### Refractive index across crystals that contain aluminium

Among 13 crystals that contain aluminium, I searched for one with a refractive index of 1.494, within 0.040. The calculations used r2SCAN in the unnamed code, one candidate per run. Earlier calculations give the band gap of each candidate. Here they are:

```
candidate    structure  band gap (eV)
Cs3AlF6          Fm-3m          7.394
YScAlGaN4           Cm          1.851
Al5GaSb6          Pmm2          1.276
Al5In3N8            Pm          2.058
AlGa2As2P         P3m1          1.552
ScAl2InN4         Pmmm          2.515
Al2Ga4P3N3        C222          1.413
NaMg2AlTe4       I-42m          2.871
Al4As3P           Amm2          1.663
AlGa3Te2S4          Cm          2.429
Al5AsN4            I-4          2.379
Sc3AlGaInN6         Cm          1.707
Al2Ga2As3P       P-4m2          1.587
```

Earlier results for crystals that contain aluminium show that those with a larger band gap mostly have a lower refractive index. I used that to choose among the candidates. I started with YScAlGaN4, which gives 2.664. That is too high. So the next candidate has a larger band gap: Cs3AlF6, at 7.394 eV. It gives 1.486. This is the one. The search among the crystals stops here.